The task is to find which of 11 crystals that contain zinc has a minimum direct gap of 1.361 eV, within 0.040 eV. We calculate the minimum direct gap one candidate at a time with r2SCAN in VASP 6.6.1. These calculations use structures previously relaxed with PBE. The mean atomic mass is known beforehand for each candidate:

```
candidate	mean atomic mass (u)
ZnSe (zinc blende)	72.2
Mg3Zn5Te8 (Pm)	88.8
Y3ZnTlP4 (P-43m)	73.4
Li2ZnCdP2 (R3m)	42.3
ZnCd3Te4 (P-43m)	114.1
Zn3CdTe4 (Amm2)	102.4
ZnPdO2 (Pmna)	50.9
ZnHgPt2F12 (P-1)	55.3
Ca2Zn2SeS3 (P3m1)	48.3
KScZn2F8 (Cm)	30.6
MgSc4ZnN4F4 (F-43m)	28.7
```

Among crystals that contain zinc, those with a higher mean atomic mass mostly have a smaller minimum direct gap, according to earlier results. We use this to choose the next candidate.

Starting with Mg3Zn5Te8, we obtain 1.963 eV. That is too high, so the next candidate has a higher mean atomic mass: Zn3CdTe4, at 102.4 u. It gives 1.340 eV. This crystal meets the target of 1.361 eV, so the search ends after two runs.